This entry records a search among 13 crystals of space group P-4m2 for a band gap of 0.8 eV, within 0.1 eV. I run revTPSS in VASP for one candidate at a time. I list the mean nearest-neighbour distance of each candidate here, as known from earlier calculations.

```
candidate  mean nearest-neighbour distance (Å)
GeSn2Pb4C                                 2.67
GaInSb2                                   2.72
In2SbAs                                   2.71
Si3Ge                                     2.37
AlInP2                                    2.43
Zn3Ni3Au2                                 2.60
CdSnAs2                                   2.64
HfTiO4                                    2.00
InAlN2                                    1.98
GaAlSb2                                   2.66
Al2SbAs                                   2.54
Ga2AsP                                    2.40
GaAlN2                                    1.91
```

Among crystals of space group P-4m2, a larger mean nearest-neighbour distance has mostly gone with a smaller band gap in earlier results, so I let that guide which candidate to try.

I start with InAlN2, which gives 1.0 eV.

The result is too high. Next is HfTiO4, whose mean nearest-neighbour distance is larger at 2.00 Å, and it gives 2.4 eV.

The rule of thumb fails for HfTiO4: the result moved away from the target. Clearly the mean nearest-neighbour distance is not all that matters. I keep searching. To bring the value down I go to a larger mean nearest-neighbour distance: Al2SbAs at 2.54 Å gives 0.8 eV.

The result is close enough to 0.8 eV, which makes this the crystal I was after.